Locating the biaxial strain in the (10-10) plane that yields a desired volume per atom for Al3SbAs2 (P3m1)

Using the unnamed code with PBEsol, we search for the biaxial strain in the (10-10) plane that brings the volume per atom of Al3SbAs2 (P3m1) to 25.04 Å³ within 0.03 Å³. Only the settings 0, +0.5, +1 and +1.5 % are admissible for the calculations.

Starting from +1.5 %, the calculation gives 25.36 Å³. The value obtained so far is too high. It is known that stretching a crystal usually gives it more volume, so the search moves to +0.5 % and obtains 25.03 Å³. This value falls inside the tolerance, which concludes the search.